Among 17 crystals that contain yttrium, one with a maximum zone-centre phonon frequency without LO shift of 748.10 cm⁻¹ (tolerance 20.00 cm⁻¹) is sought. Each candidate is calculated in turn at the MACE-MPA-0 level in MACE.

Values of bulk modulus for each candidate, from earlier calculations, are listed below.

| candidate | bulk modulus (GPa) |
|---|---|
| Y2ScInN4 (Cm) | 154.87 |
| Y3Sc2In3O12 (R3) | 147.91 |
| YAlFe3Si (P6_3/mmc) | 122.76 |
| YAlAsN (P3m1) | 80.05 |
| Y2MnNiO6 (P-6m2) | 140.35 |
| LaYRu4Sb4 (C2/m) | 112.03 |
| YNbO4 (Cmmm) | 160.83 |
| Y2Te2O (P-6m2) | 50.06 |
| YTaO4 (P2_1) | 157.40 |
| LuY3Si6N8O6 (Cm) | 167.54 |
| Y2Sc5N7 (C2/m) | 183.32 |
| LuYCu6 (R-3m) | 79.33 |
| Y6ZnInC2 (P4/mmm) | 73.88 |
| LaYCO (R3m) | 130.03 |
| Y4P2S3 (P-6m2) | 69.69 |
| Y2Fe5Ni5 (Amm2) | 120.96 |
| YAlAu (half-Heusler) | 64.07 |

Among crystals that contain yttrium, a higher bulk modulus has mostly been found together with a higher maximum zone-centre phonon frequency without LO shift in earlier results. This trend is used to select candidates. The search starts with Y2MnNiO6, which gives 669.76 cm⁻¹. Below target. Next is YTaO4, with a higher bulk modulus (157.40 GPa). Result: 761.32 cm⁻¹. The crystal therefore matches the target, and no further candidates are needed.